This search uses PBEsol in ABINIT to find out at which biaxial strain in the (10-10) plane the volume per atom of BaAg2S2 (P-3m1) comes to 23.450 Å³, within 0.080 Å³. Runs can be done only at -3, -1.5, 0, +1.5 and +3 %, and at no other settings.

At 0 %, the first result is 23.046 Å³. The value so far is too low. Since stretching a crystal usually gives it more volume, the next run uses +1.5 %, which gives 23.440 Å³. That is within tolerance of the target, so the search stops here after two runs.